The question considered here is which strain along [110] under uniaxial stress gives Ir (fcc) a Drude plasma energy of 10.650 eV, to within 0.008 eV. It is answered with PBEsol calculations carried out in the unnamed code. The set of settings at which calculations were possible is limited to -0.8, 0, +0.8 and +1.6 %.

Calculated at 0 %, the value is 10.725 eV. The result exceeds the target, but one run alone does not show which way to move. A second run at +0.8 % gives 10.698 eV. On a linear estimate from the last two points, the target should be reached at roughly +2.22 %. At +1.6 %, the nearest setting available, the calculation gives 10.649 eV. The result is therefore within the tolerance, and the search concludes.